# The volume per atom of crystals of two elements and how to select by it

Consider 10 crystals of two elements. Using PBE in GPAW, we calculate the volume per atom candidate by candidate until one reaches 8.657 Å³ within 1.000 Å³. The mean atomic mass is already known for every candidate and is listed in the table below.

| candidate | structure | mean atomic mass (u) |
|---|---|---|
| NbN | wurtzite | 53.46 |
| HgTe | P3_121 | 164.09 |
| Fe3Ni5 | Pmm2 | 57.62 |
| ZrSe2 | I-42d | 83.06 |
| CO2 | P6_222 | 14.67 |
| Rb3Sb | P6_3/mmc | 94.54 |
| BaSb2 | C2/m | 126.95 |
| CoTe | NiAs type | 93.27 |
| SiO2 | Ima2 | 20.03 |
| InSb | Immm | 118.29 |

For crystals of two elements, earlier results indicate that mean atomic mass and volume per atom mostly rise together: those with a higher mean atomic mass tend to have a larger volume per atom. We let this steer the search.

For InSb, our first candidate, the result is 27.896 Å³. The value lies above the target, so the next candidate should have a lower mean atomic mass. We take NbN, with 53.46 u, and obtain 13.148 Å³. A linear estimate from the last two points places the target at a mean atomic mass of roughly 33.72 u. We therefore take SiO2 (20.03 u), the nearest of those left, and obtain 18.471 Å³. With SiO2 the value moved the wrong way, which shows that the mean atomic mass is not the only thing that matters. We carry on. Since the result is too high, we choose CO2, whose mean atomic mass of 14.67 u is lower. The calculation gives 8.235 Å³. This crystal is therefore the one we were looking for.